# Identifying a crystal with a prescribed band gap among crystals of space group Cm

To find a crystal among 15 crystals of space group Cm whose band gap equals 5.65 eV within 0.20 eV, we calculated the band gap candidate by candidate using r2SCAN+D3(BJ)-ATM in the unnamed code. The geometries underlying these results were relaxed with PBE+D3(BJ) in a preceding step. For all candidates, the mean atomic mass is available in advance and is summarized below.

| candidate | mean atomic mass (u) |
|---|---|
| NbWSe2S2 | 83 |
| Ta2Mo2Te3S5 | 91 |
| Sb4Te3S3 | 97 |
| WTeS | 114 |
| WMo3Se3S5 | 72 |
| AsPH8F2 | 13 |
| TaNbWSe2S4 | 83 |
| Re3MoTe3Se2S3 | 108 |
| MgSn3O4 | 56 |
| Bi3Sb3Te5Se4 | 130 |
| As3PH16F4 | 14 |
| Al2SbBr | 64 |
| Hf4PtSe2S8 | 88 |
| Al2BiBr | 86 |
| Mo4TeSe4S3 | 77 |

The choice of candidates was guided by earlier results for crystals of space group Cm, in which a higher mean atomic mass mostly goes together with a smaller band gap. We began with TaNbWSe2S4, for which the calculation yields 0.00 eV. This is below the target, so we turned to a crystal with a lower mean atomic mass, namely AsPH8F2 (13 u), which gives 5.70 eV. This crystal is therefore the one sought, and the search ended after two runs.